Which biaxial strain in the plane normal to [001] brings the volume per atom of Si (P6_3/mmc) to 20.63 Å³, within 0.04 Å³, can be answered with PBE calculations in the unnamed code, and that is what was done here. We can run the calculation at -1.88, -0.77, 0 and +0.59 % and at no other setting.

Starting at 0 %, the calculation yields 20.44 Å³. At this point the result is too low. We know that stretching a crystal usually gives it more volume, so the search moves to +0.59 %, and that run gives 20.64 Å³.

This is close enough to the target of 20.63 Å³, and the search ends after two runs. An interpolation between the calculated points places exactly 20.63 Å³ at about +0.560 %.